**The electronic permittivity of crystals that contain germanium and a search for a target value**

This part looks for a crystal among 12 crystals that contain germanium whose electronic permittivity is 2.6, with a tolerance of 0.1. Candidates are calculated one after the other with PBEsol, using the unnamed plane-wave code. Earlier calculations give the minimum direct gap for every candidate, as shown in the following table.

| candidate | minimum direct gap (eV) |
|---|---|
| Mg3ZnGe2O8 (R-3m) | 2.35 |
| GeF3 (Fm-3m) | 4.12 |
| MgGeN2 (I-42d) | 2.57 |
| ZrHfGe2O8 (I-4) | 4.15 |
| Ge3N4 (Fd-3m) | 2.14 |
| MgGeO3 (R-3) | 4.07 |
| ZnGeO3 (R-3) | 2.53 |
| Mg4Si2GeSnN8 (P1) | 2.85 |
| Si13Ge (R3) | 1.32 |
| In2SiGeO7 (Cm) | 2.50 |
| Li4Cd2GeSnS8 (Pm) | 2.07 |
| ZrGePb2O6 (Amm2) | 2.40 |

Among crystals that contain germanium, the electronic permittivity has mostly been found to decrease as the minimum direct gap becomes larger in earlier results, so this helped decide which candidate to try next.

ZnGeO3 is calculated first, with a result of 4.5. The value is too high. The next choice is therefore MgGeN2, which has a larger minimum direct gap of 2.57 eV, and its result is 5.2. Here the rule of thumb fails, because the result for MgGeN2 moved away from the target. The minimum direct gap alone does not decide the outcome, so the search continues. Since the result is above the target, a crystal with a larger minimum direct gap is chosen next. This is Mg4Si2GeSnN8, whose minimum direct gap is 2.85 eV, and it gives 4.9. This is too high, so the next candidate has a larger minimum direct gap: GeF3, with 4.12 eV. It gives 2.6. The result is within the tolerance, which means this crystal is the answer, found after four runs.